# Finding the pressure that gives Nb (bcc) a chosen lattice parameter a

For Nb (bcc), what pressure gives a lattice parameter a of 3.2584 Å within 0.0020 Å? Calculations with r2SCAN, done in GPAW, will tell us. The calculations can only be run at the following settings: 0, 2, 4, 6 and 8 GPa.

At 0 GPa, the starting point, the calculation yields 3.3035 Å. The result so far is too high. Since pressure usually shortens the lattice parameters, the next setting should lie on the side that corrects this, so we ran 4 GPa, which gave 3.2799 Å. From a linear estimate based on the last two runs, about 7.6 GPa should reach the target. The closest setting available is 8 GPa, giving 3.2580 Å. The value is within the tolerance, which completes the search after three runs.